The aim here is to find the thickness of a film with (11-20) faces at which ZrSiC2 (R3m) has a band gap of 0.710 eV, to within 0.010 eV, using PBE in GPAW. Runs can be carried out at 5, 6.6, 8.3 and 9.9 Å but not in between or beyond these settings.

A first calculation at 8.3 Å yields 0.740 eV. This is too high, and a single run does not show which way to go, so a second run follows at 9.9 Å. It gives 0.742 eV.

We went the wrong way, so the next run goes to 5 Å instead. It gives 0.000 eV. Because the target sits between the values at 5 Å and 8.3 Å, we choose 6.6 Å next and obtain 0.707 eV. This meets the tolerance, and the search ends here, having taken four runs in total.

All runs mentioned above appear in the table below, arranged in the order in which they were performed.

| thickness (Å) | band gap (eV) |
|---|---|
| 8.3 | 0.740 |
| 9.9 | 0.742 |
| 5 | 0.000 |
| 6.6 | 0.707 |